One candidate at a time, calculations with PBEsol in VASP 6.6.1 determine the elastic constant C11 until one of 14 crystals that contain arsenic gives 204 GPa within 5 GPa.

Earlier calculations give the volume per atom of each candidate, as the following table lists.

```
candidate              volume per atom (Å³)
VAs (NiAs type)                        14.7
MgGeAs2 (I-42d)                        24.6
In3SbAs2 (I-4m2)                       30.3
Cs2AgAsCl6 (P4/mmm)                    27.5
Ca3AsF3 (Pm-3m)                        21.6
TiCoAs (half-Heusler)                  14.2
AlGaB2As4 (P-42m)                      17.9
ScGaAsP (R3m)                          24.1
Ga2In3Sb2As3 (R3m)                     28.5
Ga2In3As3P2 (R3m)                      24.9
Rb2KAsF6 (Fm-3m)                       18.7
ScGaAsP (P3m1)                         24.2
SrCd2As2 (P-3m1)                       25.1
Mg2AsI (R3m)                           31.2
```

Among crystals that contain arsenic, a larger volume per atom mostly goes with a lower elastic constant C11, according to earlier results. The search uses this to choose candidates.

The first candidate is SrCd2As2. Its elastic constant C11 is 106 GPa.

That is too low, so the next candidate has a smaller volume per atom: AlGaB2As4, with a volume per atom of 17.9 Å³. It gives 150 GPa.

Too low. A candidate with a smaller volume per atom follows, namely TiCoAs at 14.2 Å³, and yields 304 GPa.

By a linear estimate, the target corresponds to a volume per atom of about 16.6 Å³. Of the candidates left, VAs with 14.7 Å³ comes closest and returns 202 GPa.

With this match, the search concludes after four runs.